I search for the biaxial strain in the (0001) plane that gives MgZn4S5 (R3m) a mean nearest-neighbour distance of 2.3225 Å (tolerance 0.0008 Å), calculating with PET-OMAD-S+D3(BJ) in UPET. I can only run the calculations at 0, +1, +2 and +3 %.

The first setting I try is 0 %. Result: 2.3069 Å. The value so far is too low. Since stretching a crystal usually moves its atoms apart, I moved to +1 %, which gives 2.3125 Å.

The linear estimate from the last two runs is about +2.8 %. Nearest setting available: +3 %. Result: 2.3222 Å. That is within the tolerance, so I stop here after three runs.

For reference, here are all the runs, in the order I ran them.

| strain (%) | mean nearest-neighbour distance (Å) |
|---|---|
| 0 | 2.3069 |
| 1 | 2.3125 |
| 3 | 2.3222 |